Task: tune the biaxial strain in the (001) plane until MnFeNi6 (P4/mmm) has a density of 9.16 g/cm³, within 0.02 g/cm³. All runs are PBEsol in VASP. The available settings are limited to -3.6, -2.4, -1.2 and 0 %, and the answer must be sought among these.

The first run, at 0 %, gives 8.96 g/cm³. With the value too low and knowing that stretching a crystal usually lowers its density, we step over to -2.4 %. That run gives 9.17 g/cm³. That matches 9.16 g/cm³ within the tolerance. Search finished. Between the runs, interpolation gives about -2.29 % for exactly 9.16 g/cm³.